Finding a target band gap among crystals that contain sulfur

To find a crystal with a band gap of 2.5 eV, within 0.1 eV, candidates from a set of 13 crystals that contain sulfur are calculated one by one. The calculations use HSE06@PBE in GPAW 26.7.0. The crystal structures had been relaxed with PBEsol before these calculations were made.

Below, the candidates are listed with their mean atomic mass, which did not need to be calculated for the search.

```
candidate          mean atomic mass (u)
Cd5HgS6 (P3m1)                       80
CaMgS2 (Fd-3m)                       32
Rb2GeS3 (C2/m)                       57
Zr3HfS8 (P-43m)                      59
YPS4 (I-4)                           41
AlGaHgS4 (P2)                        61
MgIn2S4 (spinel)                     55
MgZn2SeS2 (Imm2)                     50
YAgSO (P3m1)                         61
Li4SO (P4/mmm)                       13
BaHg2Si2S7 (Pc)                      68
Mg4Se3S (Cm)                         46
Na3AsS4 (P-42_1c)                    34
```

Among crystals that contain sulfur, earlier results suggest that the band gap mostly falls as the mean atomic mass rises. The search uses this to choose the next candidate. The search starts with Cd5HgS6, whose band gap turns out to be 1.6 eV. The last result is too low, so a crystal with a lower mean atomic mass is next: Zr3HfS8, whose mean atomic mass is 59 u. It gives 2.1 eV. By a linear estimate from the last two results, the target corresponds to a mean atomic mass near 42 u. The closest remaining candidate is YPS4 (41 u), which yields 2.5 eV. The search stops here, since this crystal is the one that was looked for.